The task is to find the share of Hf replaced by Nb at which HfTe2 (CdI2 type) has a density of states near the Fermi level of 0.60 states/eV per atom, within 0.01 states/eV per atom. The runs use LDA in FLEUR. The crystal structures were relaxed beforehand with another method, r2SCAN+D3(BJ). Results can be obtained for 0, 33.3, 66.7 and 100 %, and for no other settings.

At 0 %, the first run gives 0.30 states/eV per atom.

Result of the first run: too low, at an extreme setting. That leaves the settings on one side only. Next: 66.7 %, which gives 0.60 states/eV per atom. Here the result meets the target of 0.60 states/eV per atom within the tolerance, and the search is finished.